Using UPET with PET-OMat-S, candidates from 8 crystals that contain manganese are calculated one by one until the density matches 9.93 g/cm³ within 0.20 g/cm³. The following table gives the mean atomic mass, which is known in advance for all candidates:

```
candidate	structure	mean atomic mass (u)
PrMn3C2	P6/mmm	55
MnPd	CsCl type	81
Mn2FeNi4Pt	Pmm2	74
MnIn4	Im-3m	103
VMnC	I-4m2	39
V3Mn3Pb2	P-6m2	92
Mn3Pt2Re3	Amm2	139
Mn6CoPt5	Pmmm	114
```

Among crystals that contain manganese, earlier results show that a higher mean atomic mass mostly goes with a higher density. We use this to choose the next candidate.

The search begins with Mn6CoPt5, whose density is 12.98 g/cm³. Since the result is too high, we pick a crystal with a lower mean atomic mass, namely MnPd (81 u), and get 8.81 g/cm³. A straight line through the last two results puts the target at a mean atomic mass of about 90 u. Among the candidates left, V3Mn3Pb2 comes nearest (92 u), and it gives 10.06 g/cm³. That is within the tolerance, so this crystal is the answer, found after three runs.